The task is to find, among 10 crystals that contain cobalt, a crystal with a volume per atom of 13.7 Å³, within 0.3 Å³. The volume per atom is computed for one candidate after another, using PBE in VASP. We already have the mean atomic mass for each crystal. It is shown in the table.

```
candidate  structure  mean atomic mass (u)
Co3Ni4Cu        P4mm                    59
Zr3CrCo8         R3m                    66
BaCo2As2      I4/mmm                    81
VCoRuSi6        I4mm                    42
Co3PtSi4          R3                    61
ZrVCo           Amm2                    67
HoCoSn          Pnma                   114
Zr3AlCo8         R3m                    64
Hf4Co4Ge7     I4/mmm                    97
Al2CoW        P4/mmm                    74
```

For crystals that contain cobalt, earlier results link the mean atomic mass to the volume per atom. A higher mean atomic mass mostly comes with a larger volume per atom. The search follows this trend.

1. Step 1: calculate Co3Ni4Cu. The result is 11.0 Å³.
2. This is too low. So we choose a crystal with a higher mean atomic mass: Al2CoW, with 74 u. It gives 13.5 Å³.

That is close enough to 13.7 Å³. This crystal is our answer.